Search for the biaxial strain in the (100) plane at which W2SeS3 (Cm) reaches a target in-plane stress

At which biaxial strain in the (100) plane does the in-plane stress of W2SeS3 (Cm) reach −4.7 GPa, within 0.5 GPa? Calculations with GFN1-xTB in tblite 0.8.0 answer this. Calculations can be run at -2, -1, +1 and +2 % only.

First run at −1 %: −2.4 GPa. The value so far is too high. Since more stretching needs more tensile stress, the next run uses −2 %, which gives −5.0 GPa. That is close enough to the target, so the search stops here.